### Matching a set minimum direct gap among crystals of 5 elements

Among 12 crystals of 5 elements, one with a minimum direct gap of 0.7 eV, within 0.1 eV, is sought. Each candidate gets its own TPSS calculation in VASP. The crystal structures had been relaxed with r2SCAN before these calculations. The table gives the mean atomic mass of each candidate, known in advance.

```
candidate              mean atomic mass (u)
BaNaZrBiO6 (F-43m)                    55.65
AlGa3InSbAs4 (Cm)                     77.24
BaSrTiPbO6 (Pmm2)                     57.60
BaNaHfBiO6 (F-43m)                    64.38
AlInCdTe2S2 (C2)                      81.93
Hf4SiGeSn2O16 (P-4m2)                 54.50
HfSiGePbO8 (P-1)                      51.20
K2BaMgP2O8 (P-3m1)                    30.70
SrCaZrSnO6 (F-43m)                    43.36
HfCu2HgSeS3 (Cm)                      85.17
AlGa3InAs4P (Cm)                      68.16
BaNaTiBiO6 (F-43m)                    51.32
```

Among crystals of 5 elements, a higher mean atomic mass has mostly gone with a smaller minimum direct gap in earlier results, so that guides which candidate to try.

The search begins with K2BaMgP2O8, whose minimum direct gap is 5.9 eV. The value lies above the target. A higher mean atomic mass is called for, and AlInCdTe2S2, at 81.93 u, gives 1.3 eV. That is too high, so the next candidate should have a higher mean atomic mass: HfCu2HgSeS3, with 85.17 u, which gives 0.7 eV. Found after three runs: this crystal is within the tolerance of the target value.